To see at which pressure CoPtO2 (R-3m) attains a lattice parameter c of 17.744 Å, within 0.008 Å, we run a sequence of calculations with r2SCAN in GPAW. The calculations are limited to a fixed set of settings, namely 0, 5, 10 and 15 GPa, and no values in between are available.

We begin at 15 GPa and obtain 17.638 Å. The value so far is too low. Since pressure usually shortens the lattice parameters, the next setting should lie on the side this indicates, and so we take 5 GPa, which gives 17.745 Å. With this the target of 17.744 Å is reached within the tolerance, and the search ends after two runs.